This search asks which of 15 crystals of 5 elements has a mean nearest-neighbour distance of 2.07 Å to within 0.05 Å. Candidates are calculated one by one with r2SCAN+D3(BJ), using the unnamed plane-wave code. The known mean atomic mass of each candidate is given in the following table.

```json
[
  {"candidate": "ZrHfTiGeO8", "structure": "P2", "mean atomic mass (u)": 43.2},
  {"candidate": "Cu2Bi2SeSO2", "structure": "P4mm", "mean atomic mass (u)": 86.0},
  {"candidate": "Al4Ga2Tl6Se9S3", "structure": "Cm", "mean atomic mass (u)": 95.0},
  {"candidate": "H2C8SNF3", "structure": "P-1", "mean atomic mass (u)": 13.4},
  {"candidate": "NaSr2LaTi4O12", "structure": "P-42m", "mean atomic mass (u)": 36.0},
  {"candidate": "As2H2C9S2Cl2", "structure": "P-1", "mean atomic mass (u)": 23.2},
  {"candidate": "ZrHf2Te2Se2S2", "structure": "C2", "mean atomic mass (u)": 102.8},
  {"candidate": "ZrHf2TeSeS4", "structure": "Cm", "mean atomic mass (u)": 87.0},
  {"candidate": "Li4TaNb2BiO12", "structure": "R3", "mean atomic mass (u)": 39.8},
  {"candidate": "Ba2SrCaNb2O9", "structure": "P-3m1", "mean atomic mass (u)": 48.8},
  {"candidate": "AlGa2In3Se3S3", "structure": "Cm", "mean atomic mass (u)": 70.3},
  {"candidate": "H9C12S2NO", "structure": "P2_1/c", "mean atomic mass (u)": 9.9},
  {"candidate": "BeCu2GeTe3Se", "structure": "P1", "mean atomic mass (u)": 83.8},
  {"candidate": "ScAlCuAgS4", "structure": "I-4", "mean atomic mass (u)": 46.4},
  {"candidate": "HgH3CSO3", "structure": "C2/c", "mean atomic mass (u)": 32.9}
]
```

The choice is guided by a trend seen in earlier results for crystals of 5 elements: a higher mean atomic mass mostly means a larger mean nearest-neighbour distance.

First we calculate Al4Ga2Tl6Se9S3 and obtain 2.53 Å.

Since the value is too high, we move to AlGa2In3Se3S3, which has a lower mean atomic mass (70.3 u). The result is 2.48 Å.

We need a lower value, so we choose ScAlCuAgS4 with its lower mean atomic mass of 46.4 u. It gives 2.32 Å.

The result is above the target. Next is NaSr2LaTi4O12, with a lower mean atomic mass of 36.0 u, which gives 2.07 Å.

So this is the crystal that matches the target of 2.07 Å, and the search ends.